## Setting the pressure to reach a wanted lattice parameter a for YNbO4 (P-4m2)

We want the pressure that brings the lattice parameter a of YNbO4 (P-4m2) to 3.501 Å, with a tolerance of 0.001 Å. To find it, we run calculations with LDA in GPAW 26.7.0 at several settings. For this exercise, a calculation can be done at 0, 1.5, 3 and 6 GPa, but not in between or beyond these values.

The first run, at 0 GPa, gives 3.514 Å. The value so far is too high. Since pressure usually shortens the lattice parameters, the next setting should be 3 GPa. It gives 3.501 Å. We are within the tolerance now, and the search stops.